## The share of S replaced by Se that gives ZrS2 (single layer) a chosen effective hole mass

For ZrS2 (single layer), the effective hole mass depends on share of S replaced by Se. The aim is a value of 0.230 mₑ, within 0.004 mₑ. The calculations are done with PBE in CP2K. The settings at which a calculation may be performed are restricted to 0, 25, 50, 75 and 100 %.

The search begins at 75 %. There the value is 0.187 mₑ.

This is too low. One run does not show which way to go. So the second run is at 25 %. It gives 0.230 mₑ.

This result is within the tolerance. In total the search used two runs.